Find, among 15 crystals of space group Fm-3m, one with a shear modulus of 50.2 GPa within 5.0 GPa. Each candidate is calculated in turn with PBEsol in VASP.

Start from mean nearest-neighbour distance, known for each candidate from earlier calculations.

| candidate | mean nearest-neighbour distance (Å) |
|---|---|
| RbKCd2F6 | 2.3874 |
| HfTiPb2O6 | 2.1409 |
| LaYAl2O6 | 2.0176 |
| LaScAl2O6 | 2.0028 |
| Ca2NbAlO6 | 2.0470 |
| Au7W | 2.8768 |
| HfTaIr6 | 2.7589 |
| Ba2TiTaO6 | 2.1862 |
| ZnWPb2O6 | 2.1169 |
| SrHf2CdO6 | 2.2068 |
| Cs2NbSbO6 | 2.2092 |
| Pd6SnPb | 2.8331 |
| Sr6SnO8 | 2.3463 |
| K3Sb | 3.6363 |
| NaLi3 | 3.1561 |

For crystals of space group Fm-3m, earlier results show that those with a larger mean nearest-neighbour distance mostly have a lower shear modulus, so the choice follows mean nearest-neighbour distance. The search begins with RbKCd2F6, giving 23.4 GPa. To bring the value up, we choose a smaller mean nearest-neighbour distance. Ba2TiTaO6 has 2.1862 Å and gives 106.9 GPa. By a straight line through the last two points, the target needs a mean nearest-neighbour distance near 2.3228 Å. Sr6SnO8, with 2.3463 Å, is closest among the rest and yields 54.5 GPa. Its value matches 50.2 GPa within the tolerance, so this is the crystal looked for.